Calculations with r2SCAN in VASP 6.6.1 are used to locate the pressure at which the minimum direct gap of NbBiO4 (I-4m2) reaches 1.831 eV to within 0.010 eV. Runs are limited to 0, 5, 10, 15 and 20 GPa, and no intermediate settings are available.

We begin at 20 GPa, which gives 1.760 eV.

A value that is too low at the outermost setting leaves only one direction for the search. The next run therefore used 15 GPa, and the value obtained was 1.827 eV. The result is within the tolerance of the target value, so no further runs are needed.